For Ga5As4P (R3m), we want a density of 5.099 g/cm³ (within 0.006 g/cm³) and ask which biaxial strain in the (0001) plane gives it. Calculations with PBEsol in VASP 6.6.1 were used to find out. The runs were limited to 0, +0.5, +1 and +1.5 %, so no other settings were available to us.

At +0.5 %, the result is 5.055 g/cm³. Since stretching a crystal usually lowers its density and our value was too low, it made sense to try 0 % next. That run gave 5.096 g/cm³. That is within the tolerance, so the search stops here.